# Screening crystals of two elements by mean nearest-neighbour distance

Which of 11 crystals of two elements reaches a mean nearest-neighbour distance of 2.5947 Å, within 0.0100 Å? We answer this with EAM in LAMMPS 22 Jul 2025, calculating one candidate at a time. The table below lists the mean atomic mass of each candidate, which is already known.

```
candidate	structure	mean atomic mass (u)
Ni2Pd	Immm	75
Cu3Au	I4/mmm	97
CoNi3	Cu3Au type	59
Ta2Mo3	I4/mmm	130
Ag6Mo	Fm-3m	106
Al5Cu	Pmmm	33
Fe4Co3	R-3m	57
AlNi	P2_13	43
Fe4Ni3	C2/m	57
CuPd3	Pmmm	96
WMo	Cmmm	140
```

The search draws on a trend from earlier results: crystals of two elements with a higher mean atomic mass mostly have a larger mean nearest-neighbour distance. The first candidate is Ta2Mo3, with a mean nearest-neighbour distance of 2.7641 Å. Since the value is too high, we move to a lower mean atomic mass and calculate CuPd3 (96 u), which yields 2.6841 Å. The result exceeds the target. We pick Ni2Pd, with a lower mean atomic mass of 75 u, and obtain 2.5617 Å. After three runs, the search stops with no crystal found. The results and the search rule place the mean atomic mass of the wanted crystal between 75 u and 96 u. No untried candidate lies in this interval. The nearest value comes from Ni2Pd, with 2.5617 Å.